## Which of the films that contain vanadium has the net spin moment per atom I am after

Question for this entry: which of the 9 films that contain vanadium reaches a net spin moment per atom of 0.50 μB (within 0.01 μB)? Each candidate gets its own r2SCAN calculation in VASP 6.6.1. The structures are not relaxed at this level. I took them from a PBE relaxation done beforehand.

Here is the density of states near the Fermi level of each candidate, as known from earlier work:

| candidate | crystal structure | film | DOS within 0.2 eV of the Fermi level (states/eV per atom) |
|---|---|---|---|
| VO2(001) | rutile | 5.7 Å | 0.39 |
| VNi2(010) | Immm | 3.6 Å | 1.04 |
| TiVO4(010) | Cmmm | 13.2 Å | 0.30 |
| VPt3(111) | Cu3Au type | 6.8 Å | 1.14 |
| TiV3Co3Si2(110) | – | 12 Å, Ti at the surface | 0.35 |
| VSi2(0001) | P6_422 | 10.6 Å | 0.41 |
| VNi2S2(10-11) | – | 8 Å, V at the surface | 0.58 |
| V4GaS8(001) | F-43m | 14.6 Å | 0.23 |
| Sr2VO4(001) | I4/mmm | 19.2 Å | 0.33 |

Previous results for films that contain vanadium link a higher density of states near the Fermi level with a larger net spin moment per atom in most cases, and I choose the next candidate with that in mind.

1. The first candidate is Sr2VO4(001), and its net spin moment per atom comes out as 0.14 μB.
2. That is too low, so next is a crystal with a higher density of states near the Fermi level: VNi2(010), at 1.04 states/eV per atom. It gives 0.84 μB.
3. That is too high, so next is a crystal with a lower density of states near the Fermi level: VNi2S2(10-11), at 0.58 states/eV per atom. It gives 0.34 μB.

Stopping the search. By the guiding rule and what I have computed, the density of states near the Fermi level of the crystal I am after should sit between 0.58 states/eV per atom and 1.04 states/eV per atom. None of the remaining candidates lies there. Closest so far: VNi2S2(10-11), at 0.34 μB.